At which share of Zn replaced by Cd does the volume per atom of ZnO (wurtzite) come to 15.69 Å³, within 0.20 Å³? This is determined with r2SCAN in VASP. No settings other than 0, 33.3, 50, 83.3 and 100 % were considered in the runs.

A first run at 100 % gives 16.47 Å³. A value that is too high was obtained in the first run, which used the extreme setting. Only one side is therefore left, and 83.3 % is run next, giving 15.61 Å³.

This result lies within the tolerance, so no further runs are made. For exactly 15.69 Å³, interpolation between the runs suggests a setting of about 84.9 %.